Calculations with LDA in ABINIT 10.8.3 were run for MoSi2 (I4/mmm) to find the pressure giving a mean nearest-neighbour distance of 2.558 Å, within 0.001 Å. Runs were limited to 0, 1.5, 3, 4.5 and 6 GPa, and the answer was sought among these settings only.

We started at 0 GPa, which gave 2.570 Å. The result was too high, and it is known that pressure usually brings the atoms closer together. The search therefore moved to 3 GPa, which gave 2.562 Å.

From the last two runs, a linear estimate placed the target near 4.5 GPa. We used the closest available setting, 4.5 GPa, and obtained 2.558 Å. With this result inside the tolerance, the search was complete after three runs.